The mean nearest-neighbour distance of crystals that contain manganese and the selection of a candidate

The question here is which of 14 crystals that contain manganese has a mean nearest-neighbour distance of 2.4699 Å, within 0.0300 Å. The mean nearest-neighbour distance is calculated for one candidate at a time with PBEsol in VASP. Listed below is the mean atomic mass of each candidate, which is already known.

```
candidate       structure  mean atomic mass (u)
LiMnF3              P2_13                  23.8
RbKMn2F6            Fm-3m                  34.8
MnFe4CoO8           F-43m                  33.2
MnFeCo               P3m1                  56.6
MnCoW2O8               P2                  50.8
MnZnO3             I4/mcm                  33.7
Mn2NiPd            I4/mmm                  68.7
MnCoSi       half-Heusler                  47.3
Mn2Fe5Pt             Amm2                  73.0
Mn2Pt2SnSb            R3m                 123.4
Mn2NiHg3           P4/mmm                 128.4
Mn2Ni3Pd2Pt          Pmm2                  86.7
MnCoNi2B2            Fmm2                  42.1
Mn3GaFe3As          P-4m2                  59.6
```

Within crystals that contain manganese, earlier results show that the mean nearest-neighbour distance is mostly larger where the mean atomic mass is higher. This tendency guides the selection.

1. The first candidate is Mn2NiPd, with a mean nearest-neighbour distance of 2.5899 Å.
2. With the value too high, MnFeCo follows, having a lower mean atomic mass of 56.6 u. It gives 2.4010 Å.
3. According to a linear estimate from the last two results, the target lies at a mean atomic mass of about 61.0 u. Among those left, Mn3GaFe3As is nearest (59.6 u) and gives 2.5359 Å.

Taken together, the three runs narrow the expected mean atomic mass of the wanted crystal to the range between 56.6 u and 59.6 u, with 2.4699 Å as the aim. None of the candidates not yet tried lies in that range, so the search stops here. The closest value obtained was 2.5359 Å, for Mn3GaFe3As.